The search covers 11 crystals of space group P4mm, looking for a density of 6.6 g/cm³ within 0.1 g/cm³. I calculated the density for one candidate at a time, with LDA in CP2K. For each candidate, the mean atomic mass is already known, as listed below.

| candidate | mean atomic mass (u) |
|---|---|
| ZrPbS2F2 | 67 |
| CaCuSnO3 | 45 |
| CuPbO2 | 76 |
| Zr3Ti3In2C2 | 67 |
| AlIn4Sb4As | 105 |
| CaSnI2F2 | 75 |
| Y2ScInN4 | 49 |
| KTi2PC | 36 |
| Ga2BiSb | 118 |
| AlIn4Sb4P | 100 |
| ZnSn5O6 | 63 |

Among crystals of space group P4mm, a higher mean atomic mass has mostly gone with a higher density in earlier results. I used that to guide the choice.

The search begins with Ga2BiSb. Its density is 7.8 g/cm³. This is more than the target, which points toward a lower mean atomic mass. AlIn4Sb4P, with 100 u, gives 6.4 g/cm³. Drawing a straight line through the last two points, the target should lie near a mean atomic mass of 103 u. The closest remaining candidate is AlIn4Sb4As at 105 u, which gives 6.6 g/cm³. This is close enough to the target of 6.6 g/cm³, so the search ends here, after three runs.